Finding the biaxial strain in its plane that gives Bi2Te2Se (single layer) its wanted minimum direct gap

Calculations with PBEsol in VASP tell us at which biaxial strain in its plane the minimum direct gap of Bi2Te2Se (single layer) equals 1.138 eV within 0.006 eV. The available runs use 0, +0.8, +1.6 and +2.4 %, and nothing lies in between.

The first run, at 0 %, gives 1.174 eV. The search starts at the end of the available range, but the value there is too high. As a result, every remaining candidate lies on one side, and +1.6 % comes next. It yields 1.092 eV.

A linear estimate from the last two runs puts the target near +0.70 %. We run the nearest available setting, +0.8 %, and obtain 1.137 eV. The result falls within the tolerance, which completes the search.